## Choice of shear strain between [110] and [001] for a required minimum direct gap in PtSnS (P2_13)

The minimum direct gap of PtSnS (P2_13) depends on the shear strain between [110] and [001]. Target: 1.254 eV, tolerance 0.006 eV. Each run is an HSE06@PBE calculation in GPAW. All geometries come from a prior relaxation with PBEsol. Runs are possible at 0, +1.12, +2.25 and +3.38 % only.

At 0 %, the first calculation gives 1.295 eV. Run one was made at an extreme setting and came out too high. That leaves settings on one side only. +2.25 % is next, with a result of 1.223 eV. By a straight line through the last two results, the target lies at about +1.3 %. Closest setting: +1.12 %. It gives 1.255 eV. That meets the target of 1.254 eV within the tolerance. No further runs are needed.